### Finding the biaxial strain in the (0001) plane that gives GeSn (R-3m) a chosen volume per atom

The aim is to find the biaxial strain in the (0001) plane that brings the volume per atom of GeSn (R-3m) to 29.094 Å³, to within 0.060 Å³. Calculations use GFN1-xTB in tblite 0.8.0. Any run has to use one of 0, +1, +2 and +3 %.

We start at 0 % and obtain 28.636 Å³. Next comes +2 %, chosen because stretching a crystal usually gives it more volume and the value so far is too low. This run gives 29.284 Å³.

Next, a linear estimate: about +1.4 %. The nearest available setting is +1 %, and it gives 28.972 Å³. Among the available settings, none meets 29.094 Å³ within the tolerance. The two neighbours +1 % and +2 % enclose it, with +1 % closest at 28.972 Å³. Linear interpolation between their results gives about +1.4 %.